Using r2SCAN in VASP 6.6.1, we calculate the effective electron mass of 11 crystals that contain lanthanum one at a time until one reaches 1.247 mₑ, within 0.060 mₑ. The following table gives the minimum direct gap of every candidate, as found in earlier calculations.

```
candidate           minimum direct gap (eV)
LaGe2BiO6 (R-3m)                      1.349
LaLuAl2O6 (P4/mmm)                    4.221
La2O3 (P-3m1)                         4.363
LaScAl2O6 (I-42m)                     3.470
LaScAl2O6 (P-3m1)                     4.266
NaLaSn2O6 (Imm2)                      2.943
LaAlSe3 (R-3c)                        0.982
LaZnPO (P4/nmm)                       0.925
LaScAu2O4 (C2/m)                      2.721
LaLuO3 (P-6m2)                        2.545
La2YSc3O9 (P3m1)                      3.594
```

Earlier results for crystals that contain lanthanum show that those with a larger minimum direct gap mostly have a larger effective electron mass, and we use this to guide the choice of the next candidate. Beginning with LaZnPO, we find an effective electron mass of 0.259 mₑ. The value is too low. A larger minimum direct gap should help, so we take NaLaSn2O6, whose minimum direct gap is 2.943 eV, and obtain 0.401 mₑ. As this falls short, the next choice is La2O3, whose minimum direct gap of 4.363 eV is larger, and its result is 1.309 mₑ. Taking the last two results as points on a straight line places the target at a minimum direct gap near 4.266 eV. With 4.266 eV, LaScAl2O6 (P-3m1) is the nearest remaining candidate. It gives 2.230 mₑ. The result for LaScAl2O6 (P-3m1) moved away from the target, against the rule of thumb, so the minimum direct gap is not all that counts. The search continues nonetheless. Since the result is above the target, we turn to a crystal with a smaller minimum direct gap, namely LaScAl2O6 (I-42m) (3.470 eV). It gives 1.278 mₑ. This crystal satisfies the target of 1.247 mₑ, which ends the search.